Among 10 crystals that contain palladium, I searched for one whose band gap equals 4.0 eV to within 0.1 eV, using HSE06@PBE calculations in GPAW 26.7.0, one candidate at a time. The crystal structures had been relaxed with PBEsol before these calculations. The table below gives the known mean atomic mass for every candidate.

| candidate | structure | mean atomic mass (u) |
|---|---|---|
| K2PdF6 | Fm-3m | 33.18 |
| PdF4 | I4_1md | 36.48 |
| BaSrPdO3 | Imm2 | 63.23 |
| Li2PdBr4 | P4/mmm | 62.85 |
| Na2PdF6 | Fm-3m | 29.60 |
| Na4PdPtC4 | P-3m1 | 44.15 |
| ZnPdP4 | Pc | 49.28 |
| CsRbPdCl6 | F-43m | 59.72 |
| CdPdF6 | R-3 | 41.60 |
| Nb2Pd3Se8 | Pbam | 87.45 |

Earlier results for crystals that contain palladium show that those with a higher mean atomic mass mostly have a smaller band gap. I used this to guide the choice of the next candidate.

Starting with BaSrPdO3, I obtain 2.1 eV. To raise the result, I turned to CdPdF6, which has a lower mean atomic mass of 41.60 u. Its result is 4.0 eV. That is within the tolerance of the target, and I stopped the search at this crystal.